Target: ionisation energy of 4.99 eV (tolerance 0.10 eV). Candidates: 12 films with (010) faces. Method: PBE, GPAW 26.7.0, one candidate per run.

Earlier calculations give the following band gap for each candidate.

| candidate | crystal structure | film | band gap (eV) |
|---|---|---|---|
| Al4As3P(010) | Cm | 10.0 Å | 0.86 |
| HfSn3O8(010) | Cmmm | 6.9 Å | 1.69 |
| Sb4Te3Se3(010) | C2/m | 4.1 Å | 1.51 |
| GeSn(010) | P2_1/m | 6.6 Å, H-capped | 0.84 |
| ZnCd2Se2S(010) | Cm | 4.2 Å | 2.08 |
| Bi3SbTe5Se(010) | Cm | 8.6 Å | 0.89 |
| SnPb2S3(010) | P2_1/m | 6.3 Å | 0.58 |
| Al5GaSb6(010) | Cm | 13.2 Å | 0.73 |
| TiO2(010) | Pnma | 7.5 Å | 3.27 |
| HfSnO4(010) | Cmmm | 10.4 Å | 1.25 |
| SiCO4(010) | – | 8 Å, O at the surface | 5.60 |
| Si4GeC3(010) | Cm | 6.4 Å | 0.64 |

Trend used for selection, valid for films with (010) faces: a larger band gap usually goes with a higher ionisation energy, according to earlier results.

Candidate 1: SnPb2S3(010), result 4.40 eV. The value is too low. HfSnO4(010), whose band gap is larger at 1.25 eV, is calculated next and gives 6.97 eV. Fitting a straight line to the last two points gives a band gap of about 0.73 eV. Al5GaSb6(010), at 0.73 eV, is the nearest match left. It yields 4.77 eV. A straight line through the last two results puts the target at a band gap of about 0.78 eV. Of the candidates left, GeSn(010) comes nearest, at 0.84 eV, and it gives 4.66 eV. For GeSn(010), the deviation from the target increased despite the trend in band gap. The rule of thumb does not hold in every case. Since the value is below the target, Bi3SbTe5Se(010) is chosen for its larger band gap (0.89 eV). Result: 5.00 eV. This is the crystal being searched for, and the search ends.